The question addressed was which of 11 crystals of space group P3m1 would have a Young's modulus of 281.02 GPa with a tolerance of 10.00 GPa. Calculations with MACE-MPA-0 in MACE were performed on one candidate at a time.

The table below gives the volume per atom of every candidate, as known from previous calculations.

| candidate | volume per atom (Å³) |
|---|---|
| Al2CS | 15.656 |
| TiTaCo | 14.736 |
| Zn6TeSe4S | 24.125 |
| Si2Ge2SnC | 19.942 |
| ZrTiMo2N4 | 10.545 |
| BeCd5Se3S3 | 25.956 |
| EuSnN2 | 17.939 |
| Hg6SeS5 | 27.765 |
| NiSiN2 | 10.036 |
| BaAlCdSi2 | 26.372 |
| TiNbW3N5 | 10.011 |

Among crystals of space group P3m1, a larger volume per atom had been found mostly to go with a lower Young's modulus in earlier results. The search made use of this trend.

1. The search began with Zn6TeSe4S, which gave a Young's modulus of 62.57 GPa.
2. To raise the result, a candidate with a smaller volume per atom was selected, namely TiTaCo (14.736 Å³). It gave 86.32 GPa.
3. As the value fell short of the target, the next candidate was NiSiN2, whose volume per atom was smaller at 10.036 Å³. The result was 142.15 GPa.
4. The value lay below the target, so the search moved to a smaller volume per atom. For TiNbW3N5, with 10.011 Å³, the calculation gave 474.22 GPa.

After four runs, the search was closed without a result. The rule that guided it, applied to the values already obtained, called for a volume per atom between 10.011 Å³ and 10.036 Å³. No candidate that remained untried fell within these bounds, and the nearest value found was 142.15 GPa, for NiSiN2.